### Searching crystals that contain indium for a target density

Target: a density of 9.0 g/cm³, within 0.2 g/cm³, among 11 crystals that contain indium. Candidates are computed one by one using PBEsol in GPAW.

The mean atomic mass is already known for all candidates:

```
candidate           mean atomic mass (u)
In3Sb (Cu3Au type)                   117
InBi (P4/nmm)                        162
Cs2InAgCl6 (Fm-3m)                    70
Ti3In (Cu3Au type)                    65
InPd (CsCl type)                     111
GaInN2 (P3m1)                         53
InAs (zinc blende)                    95
Ti3In (Fm-3m)                         65
InPd (rock salt)                     111
InAg3 (Cu3Au type)                   110
GaInAs2 (P-4m2)                       84
```

Following earlier results for crystals that contain indium, in which a higher mean atomic mass mostly came with a higher density, the choice is made accordingly.

First up is GaInAs2: 5.4 g/cm³. Since the value is too low, we pick In3Sb with its higher mean atomic mass (117 u) and obtain 7.4 g/cm³. Below the target, hence InBi next, whose mean atomic mass of 162 u is higher. Result: 9.3 g/cm³. After three runs, the search stops without a find. Going by the results and the search rule, the mean atomic mass should be between 117 u and 162 u, and none of the remaining candidates has a value in that range. The closest was InBi, with 9.3 g/cm³.